# Search over biaxial strain in the (110) plane for a set volume per atom of Si3Sn (P-4m2)

The question is which biaxial strain in the (110) plane brings the volume per atom of Si3Sn (P-4m2) to 23.53 Å³, within 0.04 Å³. Calculations with SevenNet-0 in SevenNet answer it. Runs are possible only at -1, 0, +1 and +2 %.

At 0 %, the first result is 23.27 Å³. The value so far is too low. It is known that stretching a crystal usually gives it more volume. This points to +1 %. The run there gave 23.51 Å³. This is within the tolerance. The search ends.